At which share of Ge replaced by Ti does the mean nearest-neighbour distance of GeO2 (P3_121) come to 1.7624 Å, within 0.0010 Å? This is answered with calculations using MACE-MPA-0 in MACE 0.3.16. The choice is limited to 0, 33.3, 66.7 and 100 %, because runs were possible only at these settings.

Starting at 66.7 % gives a value of 1.7870 Å. Too high so far, and with only one run the direction is not known. A second run at 33.3 % gives 1.7651 Å.

This moved toward the target without reaching it, so we go further to 0 %, which gives 1.7626 Å. The difference from the target is within the tolerance, and the search was complete after three runs.